A search by Debye temperature among crystals of space group Imm2

This search goes through 9 crystals of space group Imm2 to find a Debye temperature of 271.47 K, within 20.00 K. We calculate the Debye temperature with PET-OMAD-S in UPET for one crystal at a time. We start from the mean atomic mass of each candidate, which the table gives:

```
candidate   mean atomic mass (u)
TaNbSb2                    129.3
Sc3GaInN5                   38.9
Ga5Bi3P2                   103.8
TiRuMo2CN                   61.1
Si9C                        26.5
In2AsP                      83.9
W4Si3Ge5                    98.6
Al2InSbAs2                  73.4
Cd3SeS2                     80.1
```

Earlier results for crystals of space group Imm2 guide the search. In these crystals, the Debye temperature is mostly lower when the mean atomic mass is higher. Starting with Cd3SeS2, we find a Debye temperature of 195.00 K. Too low, so we pick a crystal with a lower mean atomic mass, namely TiRuMo2CN at 61.1 u. It yields 527.40 K. A linear estimate gives a mean atomic mass of about 75.7 u. Al2InSbAs2 comes nearest among the remaining candidates, with 73.4 u, and its result is 267.22 K. So the search ends here, with the crystal it looks for.